Target: a density of states near the Fermi level of 0.48 states/eV per atom, within 0.01 states/eV per atom, among 8 crystals of space group I4_1/amd. Each candidate is calculated in turn with PBE+D3(BJ) in CP2K 2026.2.

Listed below is the mean atomic mass of each candidate, known in advance.

```
candidate  mean atomic mass (u)
Si                        28.09
Ge                        72.63
Sn2P                      89.46
HgBr                     140.25
Sn2N                      83.81
Sn                       118.71
Sn2C                      83.14
Sn2O                      84.47
```

Earlier results for crystals of space group I4_1/amd show that those with a higher mean atomic mass mostly have a higher density of states near the Fermi level. This guides the choice of candidates. The first candidate is Si, and its density of states near the Fermi level comes out as 0.34 states/eV per atom. Next, Sn2C, picked for its higher mean atomic mass of 83.14 u because the last value was too low. It returns 0.34 states/eV per atom. The value is below target. A higher mean atomic mass should help, so Sn (mean atomic mass 118.71 u) was run next and gives 0.48 states/eV per atom. This is the crystal the search was looking for, so it ends here.